Target: band gap of SiC (zinc blende) equal to 2.57 eV, within 0.04 eV. The thickness of a hydrogen-capped film with (110) faces needed is found from RPBE calculations in GPAW 26.7.0. The calculations used structures previously relaxed with PBE. Calculations can be carried out at 4.7, 6.2, 7.8 and 9.3 Å and at no other settings.

Starting at 4.7 Å, a value of 2.85 eV is found. The first run was made at an end of the available range and gave a value that was too high, so only settings on one side remain. 7.8 Å was run next and gave 2.15 eV. Bracketed by 4.7 Å and 7.8 Å, the target is next sought at 6.2 Å: 2.58 eV. The result lies within the tolerance of the target, so the search was ended after three runs.